### Volume per atom of SiGe3 (P-6m2) as a function of strain along [0001] under uniaxial stress

The question is which strain along [0001] under uniaxial stress brings the volume per atom of SiGe3 (P-6m2) to 22.4 Å³, within 0.1 Å³. It is answered with PBEsol in GPAW 26.7.0. The data set covers -3, -1.5, 0, +1.5 and +3 % and no other settings.

The first run, at 0 %, gives 22.1 Å³. The value so far is too low. Since stretching a crystal usually gives it more volume, the next run uses +1.5 %. It gives 22.4 Å³. This matches the target of 22.4 Å³ within the tolerance. The search stops after two runs.